**Which strain along [100] under uniaxial stress gives ZnSnAsP (I2_12_12_1) the band gap we want?**

The task is to find the strain along [100] under uniaxial stress at which ZnSnAsP (I2_12_12_1) has a band gap of 0.604 eV, within 0.008 eV. I use r2SCAN in VASP for the calculations. You can choose among 0, +1.2, +2.4 and +3.6 %, since these are the settings at which runs can be done.

My first run, at 0 %, gives 0.756 eV.

My first run already used a setting at one end of the range, and its value came out too high. That leaves only settings on one side, so I try +2.4 % next. It gives 0.657 eV.

I fit a straight line to the last two runs and read off about +3.7 %. The run at +3.6 %, the nearest available setting, gives 0.602 eV.

This is within the tolerance of the target, so I stop here after three runs.